It is to be determined at which biaxial strain in the (001) plane an in-plane stress of 5.364 GPa ± 0.500 GPa is obtained for Co3NiC2 (Pm). SevenNet-0 calculations are run in SevenNet for this. The runs are restricted to -2.4, -1.2, +1.2 and +2.4 %.

The search is started at -1.2 %, where -2.529 GPa results. Because more stretching needs more tensile stress, a value that is too low indicates on which side the next setting should lie. The setting +1.2 % was taken and yielded 2.601 GPa. The linear estimate from the last two runs is about +2.5 %. At +2.4 %, the closest setting available, 5.025 GPa is obtained. The result lies close enough to the target, and no further runs are needed. In total, three runs were made.